# The minimum direct gap across crystals of four elements and how to hit a target

Which of 14 crystals of four elements has a minimum direct gap of 2.1 eV, within 0.1 eV? We calculate the minimum direct gap for one candidate at a time with PBE in SIESTA. We used crystal structures relaxed earlier with PBEsol.

For guidance, the table below gives the known mean atomic mass of every candidate.

| candidate | mean atomic mass (u) |
|---|---|
| ZrHfC2O8 (I-4m2) | 35.1 |
| Sc2Al2InN5 (C2/m) | 32.9 |
| YSc4InN6 (C2/m) | 39.0 |
| YSc2In2N5 (R3m) | 47.8 |
| Sc5AlIn2N8 (P2) | 37.1 |
| YAl4GaN6 (Cm) | 29.2 |
| CdSnSeS (R3m) | 85.5 |
| Y3Sc3InN7 (R3m) | 43.9 |
| GaCdSbS4 (I-4) | 61.7 |
| AlGaIn2S6 (P-6m2) | 51.9 |
| K2ScTlBr6 (Fm-3m) | 80.7 |
| YAl2GaN4 (Pm) | 33.6 |
| Rb2SeI3Cl3 (R3m) | 81.9 |
| LaYAl2O6 (I-42m) | 37.8 |

The choice is guided by earlier results for crystals of four elements: those whose mean atomic mass is higher mostly have a minimum direct gap that is smaller. The first candidate is AlGaIn2S6, with a minimum direct gap of 0.4 eV. The last result is too low, which points to a crystal with a lower mean atomic mass. For Sc2Al2InN5, with 32.9 u, we get 2.0 eV. It therefore matches the target of 2.1 eV, and the search is complete.